Calculations with PBE in the unnamed code are used to find, among 11 crystals that contain tin, one whose band gap is 0.257 eV within 0.060 eV. Candidates are taken one at a time. The following table lists the volume per atom of the candidates, drawn from calculations carried out earlier.

```
candidate              volume per atom (Å³)
SnSO (Pna2_1)                        18.392
HgSn2Te2Se (P3m1)                    29.845
CdSnAsP (I2_12_12_1)                 27.739
Zn2SnO4 (spinel)                     11.988
NiCu3Ag2Sn2 (R3m)                    16.103
HfSn3O8 (I-42m)                      11.795
Si3Ge4Sn (I2_12_12_1)                23.678
BaHfTiSnO6 (F-43m)                   13.562
CrSn2 (Fddd)                         19.864
Ni3Sn2Sb2 (C2/m)                     18.688
Si3Sn (P-4m2)                        23.891
```

Among crystals that contain tin, a larger volume per atom has mostly gone with a smaller band gap in earlier results, and the choice of candidates is guided by this.

Beginning with HfSn3O8, the result is 1.623 eV. Too high, so the search moves to a larger volume per atom. Si3Ge4Sn, at 23.678 Å³, yields 0.411 eV. A straight line through the last two results puts the target at a volume per atom of about 25.188 Å³. Of the candidates left, Si3Sn comes closest (23.891 Å³), and it gives 0.229 eV. This is the crystal sought, as its value is close enough to 0.257 eV.